Our question is this: which strain along [0001] under uniaxial stress brings the transverse strain of NiCu4 (R-3m) to 0.35 %, to within 0.06 %? To find out, we run calculations with PBEsol in SIESTA 5.4.2. For this question, the runs are limited to -2.4, -1.2, +1.2 and +2.4 %. Other settings cannot be computed here.

Our first run is at +1.2 %. It gives -0.28 %. The value so far is too low. Since a crystal that is stretched in one direction usually shrinks across it, the next run uses -2.4 %, and it gives 0.66 %.

If we draw a straight line through the last two results, it hits the target at about -1.2 %. We run the nearest available setting, -1.2 %, and get 0.31 %. That is close enough to the target of 0.35 %, so the search stops here after three runs.